Of 10 crystals with the wurtzite structure, I want the one whose formation energy is −0.25 eV/atom, within 0.05 eV/atom. Calculations with rev-vdW-DF2 in CP2K 2026.2 are done for one candidate at a time. Here is the mean atomic mass of each candidate, known beforehand.

```
candidate,mean atomic mass (u)
GeSn,95.67
WN,98.92
SiC,20.05
WAs,129.38
InN,64.41
SiGe,50.36
ZnS,48.72
HfN,96.25
TaAs,127.94
WC,97.93
```

For crystals with the wurtzite structure, earlier results suggest that a higher mean atomic mass mostly goes with a higher formation energy, and the choice of candidates follows this. Starting with InN, the formation energy is −0.02 eV/atom. Since the value is too high, a lower mean atomic mass is needed. SiGe has 50.36 u and gives 0.06 eV/atom. Against the tendency, SiGe moved the value away from the target. Mean atomic mass is clearly not all that counts. I continue. Since the value is too high, a lower mean atomic mass is needed. SiC has 20.05 u and gives −0.25 eV/atom. With this, the crystal that meets the target of −0.25 eV/atom is found, and the search ends.